### Crystals of space group Imm2 that contain sulfur screened by formation energy

Here we search 11 crystals of space group Imm2 that contain sulfur for a formation energy of -1.133 eV/atom. The tolerance is 0.030 eV/atom. We calculate one candidate after the other with LDA in CP2K 2026.2. We do not need to calculate the mean atomic mass. It is known for all candidates:

| candidate | mean atomic mass (u) |
|---|---|
| VMo3S8 | 49.6 |
| Pb5Te2Se2S | 148.1 |
| Ge2SnSeS2 | 67.8 |
| Cd3Se2S | 87.9 |
| Cd4HgTe4S | 119.3 |
| ZnCd2S3 | 64.4 |
| Hg3Se2S | 132.0 |
| Mg7SeS6 | 31.5 |
| Cd2HgS3 | 86.9 |
| SnPb2SeS2 | 112.7 |
| Zn3Se2S | 64.4 |

Earlier results for crystals of space group Imm2 that contain sulfur link the two properties: a higher mean atomic mass mostly comes with a higher formation energy. This holds for crystals of space group Imm2 that contain sulfur, and we use it to guide the choice. We begin with ZnCd2S3 and get -0.750 eV/atom. This is too high, so we go to a crystal with a lower mean atomic mass. That is Mg7SeS6, with 31.5 u. Its result is -1.395 eV/atom. Using a straight line through the last two results, we aim for a mean atomic mass near 44.9 u. The best match left is VMo3S8, at 49.6 u. It gives -1.115 eV/atom. That is close enough to -1.133 eV/atom. This crystal is the one we wanted.